The aim of this part of the work was to locate the share of Ti replaced by Nb for which the lattice parameter b of TiSi (Pnma) equals 3.6045 Å within a tolerance of 0.0009 Å. The calculations were carried out with PET-MAD-S 1.6 in UPET. Since runs are possible only at 0, 6.25, 12.5 and 25 %, the answer is restricted to these values.

An initial calculation at 25 % yields 3.6167 Å. With the first run at the edge of the range giving too high a value, the search could continue in one direction only, and the run at 12.5 % then gave 3.6070 Å. The direction of the last step was correct, but its size was insufficient. A run further along, at 6.25 %, gives 3.6024 Å. Between the neighbouring settings 6.25 % and 12.5 % the result passes the target of 3.6045 Å, yet neither setting gives a value within the tolerance, so the search concluded without a match. The nearer result belongs to 6.25 % (3.6024 Å), and interpolating linearly suggests the target would be met at about 9.1 %.